Screening crystals with the zinc-blende structure for a target band gap

We search 13 crystals with the zinc-blende structure for one with a band gap of 1.33 eV, give or take 0.20 eV, running PBE+D3(BJ) in GPAW for one candidate at a time. Before these calculations, another method, PBE, relaxes the crystal structures. The table below gives the mean atomic mass, known in advance, for each candidate.

| candidate | mean atomic mass (u) |
|---|---|
| GaN | 41.9 |
| InN | 64.4 |
| SiC | 20.0 |
| CdS | 72.2 |
| BeS | 20.5 |
| InAs | 94.9 |
| ZnTe | 96.5 |
| AlSb | 74.4 |
| InBi | 161.9 |
| HgSe | 139.8 |
| InSb | 118.3 |
| InP | 72.9 |
| BeSe | 44.0 |

Earlier results for crystals with the zinc-blende structure show that those with a higher mean atomic mass mostly have a smaller band gap. This guides the choice of candidates.

CdS goes first, with a band gap of 1.02 eV. Since the value is too low, we try InN, which has a lower mean atomic mass (64.4 u). Result: 0.00 eV. InN breaks the expected trend and moves the value away from the target. We note that the mean atomic mass is not everything and continue. We need a higher value and turn to SiC, with a lower mean atomic mass of 20.0 u. It returns 1.36 eV. That matches 1.33 eV, and the search ends with this crystal after three runs.